This entry determines the biaxial strain in its plane at which the effective hole mass of Ge2TeSe (single layer) reaches 0.085 mₑ, within 0.006 mₑ, using LDA calculations in GPAW 26.7.0. Of all possible settings, only 0, +1.5, +3 and +6 % are covered by calculations.

The first run, at 0 %, gives 0.068 mₑ. Too low a value at the very first setting, which lies at one end of the range, leaves settings on one side only. Of these, +3 % is tried next and gives 0.142 mₑ. The runs at 0 % and +3 % enclose the target. The next one, at +1.5 %, returns 0.098 mₑ. Between 0 % and +1.5 %, which are neighbours among the available settings, the result passes through 0.085 mₑ, yet neither run lands within the tolerance. The search ends with +1.5 % as the closest, at 0.098 mₑ. Interpolating linearly gives about +0.9 %.